This section asks which biaxial strain in the (100) plane gives NaCdSb (Pnma) a mean nearest-neighbour distance of 2.955 Å, within 0.004 Å. Each run is a PBEsol calculation in the unnamed code. The choice is restricted to the settings -2.4, -1.2, 0, +1.2 and +2.4 %, since runs are possible at these values only.

Our first run is at -2.4 % and gives 2.937 Å. So far the value is too low. Since stretching a crystal usually moves its atoms apart, the next run moves to the side that this points to, with -1.2 %, and gives 2.957 Å. Since this lies within the tolerance, no further runs are needed.